# Finding the strain along the line at right angles to a shortest lattice vector under uniaxial stress that gives C (single layer) a chosen minimum optical phonon frequency

We want the strain along the line at right angles to a shortest lattice vector under uniaxial stress at which C (single layer) has a minimum optical phonon frequency of 817.3 cm⁻¹, give or take 0.5 cm⁻¹, and find it with LCBOP in LAMMPS 22 Jul 2025. The runs are restricted to -2, -1, 0, +1 and +2 %. No other settings can be used.

The first run, at 0 %, gives 820.6 cm⁻¹. That is too high, and a single run does not show which way to go, so a second run is made at +2 %. It gives 825.4 cm⁻¹. A straight line through the last two runs reaches the target at about -1.4 %. The nearest available setting is -1 %, which gives 817.5 cm⁻¹. That is within the tolerance, and the search is complete.

Here is the full list of runs from this section, in the order they were run.

```
strain (%),min. optical phonon at Γ (cm⁻¹)
0,820.6
2,825.4
-1,817.5
```